Finding the biaxial strain in the (100) plane that gave Lu2CoRhC2 (Pmmm) a set volume per atom

Goal: a volume per atom of 14.21 Å³ (within 0.04 Å³) for Lu2CoRhC2 (Pmmm), to be reached by adjusting the biaxial strain in the (100) plane. All runs used PBEsol in VASP. Runs were possible only at -1.5, -0.75, 0, +0.75 and +1.5 %.

The first run, at +0.75 %, gave 14.56 Å³. Result too high. Because stretching a crystal usually gives it more volume, the search moved to 0 %, which returned 14.38 Å³. The last two results, joined by a straight line, put the target near -0.71 %. The next run was at -0.75 %, the closest available, and gave 14.20 Å³. The search ended here, since the result was inside the tolerance. Total: three runs.